# Which crystal fits? A target minimum direct gap among crystals that contain germanium

Which of 10 crystals that contain germanium has a minimum direct gap of 1.37 eV, within 0.20 eV? We calculate the minimum direct gap for one candidate at a time. Each run uses LDA in VASP. The structures used here come from an earlier relaxation with PBE.

Each candidate comes with a known mean atomic mass. Here are the values.

```
candidate	structure	mean atomic mass (u)
Ge3Sn2Te5	C2/m	109.3
ZrTiGe2O8	Immm	34.4
GeSnTeSe	R3m	99.5
Ge3Se2O4	C2	48.9
ZrHfGe2O8	Cmm2	45.2
Si2GeO6	C222	25.0
Si2GeO6	C2	25.0
YInSiGeO7	P1	37.9
WSiGeO6	P2	42.3
Si2Ge	C2/m	42.9
```

The choice is guided by earlier results for crystals that contain germanium. In those, the mean atomic mass and the minimum direct gap mostly move in opposite directions. A higher mean atomic mass therefore points to a smaller minimum direct gap. GeSnTeSe is calculated first. Its minimum direct gap is 0.40 eV. The result is below the target. The next candidate should have a lower mean atomic mass. We take Ge3Se2O4, whose mean atomic mass is 48.9 u. It gives 1.03 eV. Too low. We move to a lower mean atomic mass and choose Si2Ge (42.9 u). The result is 1.00 eV. The value for Si2Ge is further from the target than before. The mean atomic mass alone does not decide the outcome. We keep searching. We are below the target. Next is ZrTiGe2O8, with a lower mean atomic mass of 34.4 u. Its result is 1.24 eV. This crystal meets the tolerance. The search ends after four runs.